In this search, the setting that changes is the biaxial strain in the (001) plane, and the goal is a band gap of 3.720 eV for CdF2 (fluorite), within 0.009 eV. All runs use r2SCAN in GPAW. It helps to keep in mind that the calculations cover just 0, +0.8, +1.6 and +2.4 %, and nothing beyond these settings.

The search opens at +1.6 %, with a result of 3.664 eV. That is too low, and a single run does not show which way to move, so a second run is made at +2.4 %. It gives 3.596 eV. A linear estimate from the last two runs puts the target near +0.94 %. The nearest setting we can use is +0.8 %, and it yields 3.721 eV. This is close enough to the target of 3.720 eV, so the search stops after three runs.